The shear modulus is calculated with PET-OMat-S in UPET for one candidate at a time, until one of 12 crystals of space group R-3c gives 117.57 GPa within 4.00 GPa. From previous calculations, the volume per atom is available for each candidate. These values are given below.

| candidate | volume per atom (Å³) |
|---|---|
| Al5Co | 14.555 |
| VBO3 | 9.401 |
| NdAlO3 | 10.861 |
| Al2Se3 | 21.071 |
| Ru2O3 | 10.711 |
| GaBO3 | 8.931 |
| Ga2S3 | 18.770 |
| Al2S3 | 17.537 |
| Al2O3 | 8.753 |
| NbAl5 | 16.367 |
| Al5Ru | 15.047 |
| Al5Cu | 15.626 |

In choosing among the candidates, use is made of the observation that, for crystals of space group R-3c, a larger volume per atom mostly goes with a lower shear modulus.

The first candidate is Al2S3, with a shear modulus of 51.16 GPa. Too low. A smaller volume per atom is chosen next, that of NdAlO3 (10.861 Å³), which yields 118.87 GPa. The crystal sought is thus identified after two runs.